The search described here concerns the pressure at which the density of CaF2 (fluorite) attains 3.44 g/cm³, allowing a deviation of 0.02 g/cm³. It relies on calculations with PBEsol, run in the unnamed code. Calculations can be performed only at the following settings: -1, 0, 0.3, 0.7, 1.5, 3, 5, 7.5 and 10 GPa.

At 0 GPa, the first run produces a value of 3.26 g/cm³. It is known that pressure raises the density. As the value at this stage is too low, the search proceeds to 3 GPa, which gives 3.36 g/cm³. A linear estimate based on the last two results places the target near 5.40 GPa. The run is therefore made at 5 GPa, the closest available setting, and yields 3.43 g/cm³. This value lies within the tolerance, and the search concludes.

The runs described above are listed in the following table in the order in which they were carried out.

| pressure (GPa) | density (g/cm³) |
|---|---|
| 0 | 3.26 |
| 3 | 3.36 |
| 5 | 3.43 |